The question: at which biaxial strain in the (0001) plane does the mean nearest-neighbour distance of La2Te2S (R-3m) reach 3.0835 Å, within 0.0020 Å? Calculations with HSE06+D3 in VASP answer it. Only the settings -3, -1.5, 0, +1.5 and +3 % are open to us.

The starting point is −3 %. There the value is 3.0702 Å. At this point the value is too low. A known fact helps here: stretching a crystal usually moves its atoms apart. It points the search toward −1.5 %. The value for −1.5 % is 3.0800 Å. The last step went the right way but not far enough. So the next run is at 0 %, further on. It gives 3.0899 Å. No available setting meets the target of 3.0835 Å. The neighbours −1.5 % and 0 % bracket it. Both results miss by more than the tolerance. The nearer one is −1.5 %, at 3.0800 Å. Between the two, a straight line crosses the target near −1.0 %.